At which biaxial strain in the (001) plane does the mean nearest-neighbour distance of Zr2TiPdSi4 (Pm) reach 2.455 Å, give or take 0.003 Å? Calculations with PET-MAD-S 1.6 in UPET 0.3.1 can answer that. Results can be obtained for -3.6, -2.4, -1.2 and 0 % and nothing in between.

A first calculation at 0 % yields 2.508 Å. Physics gives a clear hint here, since stretching a crystal usually moves its atoms apart. As the value so far is too high, the next step is -2.4 %, which yields 2.473 Å.

Drawing a straight line through the last two results puts the target near -3.6 %. We take -3.6 %, the closest setting on offer, and get 2.454 Å. With this result inside the tolerance, the search is complete after three runs.